Matching a given ionisation energy among films that contain sulfur

Which of 10 films that contain sulfur has an ionisation energy of 5.48 eV, within 0.06 eV? To answer this, the ionisation energy is computed for each candidate in turn, with TPSS in VASP 6.6.1. Before these calculations, the structures had been relaxed with r2SCAN.

For each candidate, the band gap has been determined in earlier calculations:

```
candidate,crystal structure,film,band gap (eV)
Mg2SeS(100),Pmmn,9.4 Å,1.395
CsCSN(100),Pnma,8.2 Å,4.381
ThSO(100),P4/nmm,7.9 Å,2.294
K2S(111),antifluorite,12.7 Å,2.305
Pb5Se2S3(010),Immm,12.2 Å,1.318
Pb2SeS(100),P4/nmm,6.4 Å,0.791
Zn3SeS2(11-20),P3m1,3.9 Å,2.967
BeS(10-10),wurtzite,8.9 Å,3.687
Cd3SeS2(010),Imm2,6.3 Å,1.701
CdPb2S3(100),Immm,8.0 Å,1.477
```

Among films that contain sulfur, earlier calculations indicate that those with a larger band gap generally also have a higher ionisation energy, and the selection was made on this basis.

The first calculation, for Pb5Se2S3(010), yields an ionisation energy of 4.45 eV. To raise the result, a candidate with a larger band gap is selected: K2S(111) (2.305 eV), giving 3.17 eV. K2S(111) does not follow the rule of thumb, as its result lies further from the target. Factors other than the band gap thus contribute. The search proceeds. Since the result is too low, CsCSN(100) is chosen next for its larger band gap of 4.381 eV. Its calculated value is 5.49 eV. As the result lies within the tolerance, the search ended with this crystal.